We ask at which strain along [0001] under uniaxial stress the band gap of SiO2 (P6_3/mmc) reaches 5.32 eV, within 0.01 eV, and answer with PBEsol calculations in GPAW 26.7.0. Runs are available at -0.8, 0, +0.8 and +1.6 % and at no other setting.

The first run, at +0.8 %, gives 5.38 eV. This is too high, and one run does not show which way to go, so we try -0.8 % next. It gives 5.44 eV. The value moves away from the target, so the next run lies on the other side, at +1.6 %, and yields 5.32 eV. The result lies within the tolerance, which ends the search after three runs.